# NaAlO2 (R-3m): adjusting the share of Na replaced by Ag to reach a given volume per atom

We want to know the share of Na replaced by Ag for which the volume per atom of NaAlO2 (R-3m) comes to 9.47 Å³ within 0.05 Å³. Calculations with PBEsol, carried out in the unnamed plane-wave code, will tell us. For this task, the runs have been set up at 0, 33.3, 66.7 and 100 % and at no other settings.

A first run at 100 % gives a value of 10.38 Å³. Since the first run already sat at an end of the range and came out too high, the search can only move the other way. 66.7 % gives 10.18 Å³. Since the last step helped but fell short, we take a further step to 33.3 %. The result is 9.88 Å³. We are closer now, but not yet there, so we continue in the same direction to 0 % and obtain 9.47 Å³. Since the value now falls within the tolerance, no further runs are needed, and the search finishes after four runs.